For HgS (zinc blende), we vary the share of S replaced by Se until the volume per atom matches 29.001 Å³ within 0.200 Å³. All runs use PBEsol in VASP. The available settings are limited to 0, 25, 50, 75 and 100 %.

Our starting point is 25 %, with a result of 26.367 Å³.

This is too low, and a single run does not show which way to go, so we add a run at 0 %. It gives 25.527 Å³.

The value moves away from the target. We therefore turn to 75 %, on the opposite side, and obtain 28.108 Å³.

The direction is right but the step too small, so the next run uses 100 % and gives 29.014 Å³.

This value is within the tolerance, which ends the search.